My aim was to find a crystal among 13 crystals that contain titanium with a formation energy of -0.549 eV/atom, allowing a deviation of 0.030 eV/atom. Each candidate was calculated separately with PET-OMat-S in UPET.

The table below lists the mean nearest-neighbour distance of each candidate, taken from earlier calculations.

\begin{tabular}{lrr}
\hline
candidate & structure & mean nearest-neighbour distance (Å) \\
\hline
Hf3Ti2Ta3Si8 & Pmm2 & 2.62 \\
Hf3TiN4 & R-3m & 2.23 \\
Ti2W5 & C2/m & 2.72 \\
TiMo4 & I4/m & 2.73 \\
Ti2Ag2SiGe & Pmn2\_1 & 2.55 \\
Ti3Ge & Pm-3n & 2.60 \\
ZrTi2NbB8 & Cmmm & 1.98 \\
Ti3Pd5 & P4/mmm & 2.68 \\
Ti4Nb4C5 & Cm & 2.14 \\
Zr3Hf2Ti3Si8 & Pmm2 & 2.66 \\
TiWN & Cmmm & 2.02 \\
HfTiSi4 & Amm2 & 2.54 \\
TiWN & Pmn2\_1 & 2.08 \\
\hline
\end{tabular}

Since earlier results for crystals that contain titanium show that a larger mean nearest-neighbour distance mostly means a higher formation energy, I used the mean nearest-neighbour distance to decide where to look next.

1. For Ti2Ag2SiGe, the first candidate, I got a formation energy of -0.269 eV/atom.
2. Because the result was too high, I looked for a smaller mean nearest-neighbour distance and chose Hf3TiN4 at 2.23 Å. I got -1.790 eV/atom.
3. A linear estimate from the last two results pointed to a mean nearest-neighbour distance of about 2.49 Å. I picked HfTiSi4, with 2.54 Å, as the closest remaining crystal and obtained -0.549 eV/atom.

I took this crystal as the answer, having made three runs.